The question is which share of Pd replaced by Cu gives Pd (fcc) a lattice parameter a of 3.612 Å, within 0.010 Å. Runs at several settings with MEAM in LAMMPS answer it. For reference, the available settings are 0, 25, 75 and 100 %, and no others.

The first run, at 75 %, gives 3.639 Å. That lies too high. To see how the value responds, a second run follows at 25 %, giving 3.807 Å.

The last step went the wrong way, so the next run is at 100 %, on the other side. It gives 3.613 Å. The result meets the target within the tolerance, which ends the search after three runs.

Each run mentioned above is listed here, from first to last.

```
share replaced (%),a (Å)
75,3.639
25,3.807
100,3.613
```